Aim of these runs: find the share of Pt replaced by Ni at which the longitudinal speed of sound of TiPtGe (half-Heusler) comes to 4.9 km/s within 0.1 km/s. Method: SevenNet-0, program: SevenNet 0.13.0. Runs are possible at 0, 25, 50, 75 and 100 % only, so I have to work with those points.

First run at 100 %: 5.4 km/s. The first run already sat at an end of the available settings and gave a value that is too high. Only one direction is left to try. I took 75 %, which gives 4.9 km/s. The result matches the target of 4.9 km/s closely enough, so I end the search.